I sought the biaxial strain in the (0001) plane at which the density of Si3Sn (P3m1) comes to 3.692 g/cm³ with a tolerance of 0.007 g/cm³, running r2SCAN calculations in VASP 6.6.1 at several settings. Calculations are available only at the following settings: -2.4, -1.6, -0.8 and 0 %.

At 0 %, the starting point, the result is 3.592 g/cm³. It is known that stretching a crystal usually lowers its density. With the current value too low, this points me towards -1.6 %, where the result is 3.689 g/cm³. The search ends at -1.6 % with 3.689 g/cm³, within tolerance of the target, after two runs.